## Screening crystals that contain niobium for a crystal with a given maximum zone-centre phonon frequency without LO shift

Suppose we need a crystal with a maximum zone-centre phonon frequency without LO shift of 364 cm⁻¹, within 20 cm⁻¹, from a set of 15 crystals that contain niobium. Calculations with MACE-MPA-0 in MACE 0.3.16 are done for one candidate after another. The table below lists the mean nearest-neighbour distance of each candidate, taken from earlier calculations.

<table>
<tr><th>candidate</th><th>structure</th><th>mean nearest-neighbour distance (Å)</th></tr>
<tr><td>Ti2NbMoO8</td><td>C222</td><td>1.996</td></tr>
<tr><td>YTaNbInO8</td><td>P2</td><td>1.985</td></tr>
<tr><td>Zr2NbSiC4</td><td>P3m1</td><td>2.055</td></tr>
<tr><td>Nb2AsP</td><td>Cc</td><td>2.549</td></tr>
<tr><td>Sr2LaNbO6</td><td>P4/mmm</td><td>2.279</td></tr>
<tr><td>ScNbO4</td><td>Pmc2_1</td><td>2.040</td></tr>
<tr><td>LuNbSiGeO8</td><td>I-4m2</td><td>1.776</td></tr>
<tr><td>Nb2Co5Ir</td><td>Amm2</td><td>2.528</td></tr>
<tr><td>Nb3WSi8</td><td>Immm</td><td>2.651</td></tr>
<tr><td>TiNbAl2</td><td>Cmmm</td><td>2.785</td></tr>
<tr><td>HfNb2V3N6</td><td>P3m1</td><td>2.127</td></tr>
<tr><td>NbW3C4</td><td>P4/mmm</td><td>2.146</td></tr>
<tr><td>TaNb3P4</td><td>Pm</td><td>2.438</td></tr>
<tr><td>TaNb3P4</td><td>Pmmm</td><td>2.462</td></tr>
<tr><td>HfNbO4</td><td>I4_1/a</td><td>2.020</td></tr>
</table>

Since earlier results for crystals that contain niobium show that a larger mean nearest-neighbour distance mostly goes with a lower maximum zone-centre phonon frequency without LO shift, this trend serves as a guide in the search.

The first candidate is LuNbSiGeO8, and its maximum zone-centre phonon frequency without LO shift comes out as 984 cm⁻¹. The result is too high. Following the rule of thumb, we pick Nb2AsP, which has a larger mean nearest-neighbour distance of 2.549 Å, and obtain 293 cm⁻¹. From a linear estimate based on the last two candidates, a mean nearest-neighbour distance of about 2.470 Å should meet the target. The nearest remaining crystal is TaNb3P4 (Pmmm), with 2.462 Å, and its result is 335 cm⁻¹. Joining the two most recent results by a straight line, the target should lie at a mean nearest-neighbour distance of roughly 2.402 Å. We therefore try TaNb3P4 (Pm) (2.438 Å) and obtain 354 cm⁻¹. That settles the search: this crystal is the one that was looked for.